# Co2NiSi6 (P-3m1): density controlled by biaxial strain in the (0001) plane

We look for the biaxial strain in the (0001) plane that brings the density of Co2NiSi6 (P-3m1) to 5.147 g/cm³, within 0.005 g/cm³, using PBEsol calculations in VASP. Only the settings -1.5, -1, -0.5 and 0 % are available for runs.

At 0 % the first run gives 5.056 g/cm³.
−0.5 % is chosen next, because the value is too low and stretching a crystal usually lowers its density. It gives 5.088 g/cm³.
By a straight line through the last two points, the target lies at about −1.42 %. −1.5 % is nearest and gives 5.149 g/cm³.
The target 5.147 g/cm³ is met within the tolerance, and the search ends.